Crystals that contain indium: looking for a given formation energy

This search goes through 13 crystals that contain indium to find one with a formation energy of −0.58 eV/atom within 0.10 eV/atom. Candidates are calculated one by one using PBE+U in VASP 6.6.1.

For every candidate, the mean atomic mass is known beforehand and listed here.

```json
[
  {"candidate": "Gd2In8Co (P4/mmm)", "mean atomic mass (u)": 117.45},
  {"candidate": "Mn2In2O7 (Fd-3m)", "mean atomic mass (u)": 41.05},
  {"candidate": "GdIn4Ir (P2_1/m)", "mean atomic mass (u)": 134.79},
  {"candidate": "MnIn2O4 (spinel)", "mean atomic mass (u)": 49.80},
  {"candidate": "Ba2MnIn2O6 (I4/mmm)", "mean atomic mass (u)": 59.57},
  {"candidate": "EuInF5 (P2_12_12_1)", "mean atomic mass (u)": 51.68},
  {"candidate": "KInCoF6 (Imma)", "mean atomic mass (u)": 36.32},
  {"candidate": "Eu4InCo (F-43m)", "mean atomic mass (u)": 130.27},
  {"candidate": "V2Al2In2O9 (Pbam)", "mean atomic mass (u)": 35.30},
  {"candidate": "V5In3O14 (P31m)", "mean atomic mass (u)": 37.42},
  {"candidate": "Ba2InNiO5 (Fmmm)", "mean atomic mass (u)": 58.69},
  {"candidate": "EuIn4Pt4 (P6_3/mmc)", "mean atomic mass (u)": 154.62},
  {"candidate": "EuIn3Pd3 (Pmmn)", "mean atomic mass (u)": 116.53}
]
```

Within crystals that contain indium, earlier results link the two properties. Crystals with a higher mean atomic mass mostly have a higher formation energy, and we pick the next candidate with this in mind. First we calculate Gd2In8Co and get −0.31 eV/atom. The value is above the target, so we go to a lower mean atomic mass. EuIn3Pd3, with 116.53 u, gives −0.56 eV/atom. That matches the target within the tolerance, and the search ends with this crystal.